Biaxial strain in the (110) plane as a control on the minimum optical phonon frequency of TaAl3 (I4/mmm)

We search for the biaxial strain in the (110) plane that brings the minimum optical phonon frequency of TaAl3 (I4/mmm) to 167 cm⁻¹, with a tolerance of 1 cm⁻¹. Each run uses PBEsol in VASP 6.6.1. The calculations can be set up for the following settings and no others: -3.6, -2.4, -1.2 and 0 %.

Starting at 0 % gives 163 cm⁻¹. The first result, taken at an end of the range, was too low. This leaves only one direction open. Running with -1.2 % gives 169 cm⁻¹. Between the neighbouring settings -1.2 % and 0 % the result passes the target of 167 cm⁻¹, yet neither falls within the tolerance. The closer one is -1.2 %, at 169 cm⁻¹. By linear interpolation the target would be reached at about -0.8 %.